We want a mean nearest-neighbour distance of 1.948 Å for InGaZnO4 (R3m), within 0.002 Å. The setting to change is the pressure. All runs are PET-OMAD-S calculations in UPET. The choice is limited to 0, 2.5, 5 and 10 GPa. A run at a setting in between is not possible.

We begin with 0 GPa and obtain 1.984 Å. From physics we know that pressure usually brings the atoms closer together. The current value is too high, so we move to 2.5 GPa. The result is 1.975 Å. A linear estimate puts the target at about 10.0 GPa. We choose the nearest setting, 10 GPa. The run gives 1.948 Å. That is within the tolerance, so the search stops here.